### The biaxial strain in the (001) plane at which Al7Co4Ir (Pmmm) reaches a target in-plane stress

For Al7Co4Ir (Pmmm), we search for the biaxial strain in the (001) plane that gives an in-plane stress of -3.81 GPa within 0.40 GPa. The calculations use PBE in VASP 6.6.1. The available settings are -1, -0.5, +0.5 and +1 %, and no others.

Our first run uses +1 % and returns 3.48 GPa. The value so far is too high. Since more stretching needs more tensile stress, the next run moves to +0.5 %, which gives 1.79 GPa.

A straight line through the last two runs reaches the target at about -1.16 %. The nearest available setting is -1 %, and it gives -3.88 GPa. The result meets the target within the tolerance, and the search stops after three runs.